## Screening crystals that contain oxygen for a target effective electron mass

revPBE calculations in VASP, one candidate at a time, are used to find which of 9 crystals that contain oxygen reaches an effective electron mass of 0.72 mₑ within 0.02 mₑ.

The minimum direct gap of each candidate is known from earlier calculations, as listed below.

```
candidate   structure  minimum direct gap (eV)
Sr2HfSnO6       Fm-3m                      3.7
KLaHf2O6         Amm2                      3.9
Sr2ZrHfO6       Fm-3m                      3.5
Sr3MgNb2O9      P-3m1                      3.0
Y2O3            P-3m1                      4.4
Sr2ZrGeO6       Fm-3m                      4.0
Sr2HfGeO6       Fm-3m                      4.0
MgNb2Pb3O9      P-3m1                      2.7
Sr2HfPbO6       Fm-3m                      2.1
```

The choice is guided by earlier results for crystals that contain oxygen: those with a larger minimum direct gap mostly have a larger effective electron mass. The calculation begins with KLaHf2O6 and yields 0.93 mₑ. This is too high, so a crystal with a smaller minimum direct gap follows: Sr3MgNb2O9 (3.0 eV), giving 0.72 mₑ. With this result, the crystal matching 0.72 mₑ is found.